Candidates are 9 crystals of space group P6_3/mmc. Want density of states near the Fermi level at 0.451 states/eV per atom, within 0.050 states/eV per atom. RPBE in Elk, one at a time. Relaxation was done separately, with PBEsol.

Mean atomic mass for all candidates, known beforehand:

\begin{tabular}{lr}
\hline
candidate & mean atomic mass (u) \\
\hline
Ca & 40.08 \\
WN & 98.92 \\
Ti2SnB & 56.31 \\
Ti2SnP & 61.35 \\
La & 138.91 \\
Ba & 137.33 \\
TiC & 29.94 \\
Sr & 87.62 \\
MoC & 53.98 \\
\hline
\end{tabular}

Among crystals of space group P6_3/mmc, earlier results link a higher mean atomic mass to a higher density of states near the Fermi level in most cases. The choice follows this.

1. Run 1 is MoC. Its density of states near the Fermi level comes out at 0.331 states/eV per atom.
2. Too low a result points to a higher mean atomic mass, and Ti2SnP, at 61.35 u, is calculated next, yielding 0.793 states/eV per atom.
3. Linear estimate: mean atomic mass near 55.89 u. Nearest remaining candidate is Ti2SnB, at 56.31 u. Got 0.352 states/eV per atom.

End of search. Going by the results and the rule used, the mean atomic mass we want is between 56.31 u and 61.35 u. No candidate left to try is in that window. Nearest so far: Ti2SnB (0.352 states/eV per atom).